Question: at which biaxial strain in the (10-10) plane does YRu3Si2 (P6/mmm) reach a mean nearest-neighbour distance of 2.510 Å, to within 0.002 Å? The answer comes from r2SCAN calculations run in VASP 6.6.1. We only have calculations at -2, -1, 0, +1 and +2 %, so those are the settings to choose from.

We start at 0 %, which gives 2.540 Å. The value so far is too high. Since stretching a crystal usually moves its atoms apart, the next setting to try is -2 %, which gives 2.510 Å. This is close enough to the target of 2.510 Å, and the search ends after two runs.